Calculations with PBEsol in GPAW were run to find the biaxial strain in the (0001) plane that brought the strain normal to the plane of In2AsP (R3m) to 1.2 % within 0.1 %. No runs could be made outside the settings -2, -1, +1 and +2 %.

Run one was done at +1 % and gave -0.6 %. It was known that a crystal that is stretched in a plane usually gets thinner across it. As the current value was too low, the search moved to -1 %, which gave 0.6 %. A linear estimate from the last two results put the target at about -2.0 %. The run was made at -2 %, the closest setting, and gave 1.2 %. The result met the target of 1.2 % within the tolerance, so no further runs were made.